At which pressure does the minimum direct gap of SrPbBr4 (P4/nmm) reach 2.37 eV, within 0.03 eV? We answer this with rev-vdW-DF2 calculations in Quantum ESPRESSO 7.5. Only 0, 2, 4 and 8 GPa can be chosen as settings for a run.

At 0 GPa, the starting point, the result is 2.66 eV. The first run used a setting at one end of the range, and its value came out too high. That leaves only settings on one side, so the next run uses 4 GPa, which gives 2.27 eV. Between 0 GPa and 4 GPa the result crosses the target, so we go to 2 GPa and obtain 2.44 eV. Here the search ends without a match. The results for 2 GPa and 4 GPa lie on either side of 2.37 eV, and both are outside the tolerance. The better of the two is 2 GPa, at 2.44 eV. Linear interpolation puts the target at about 2.8 GPa.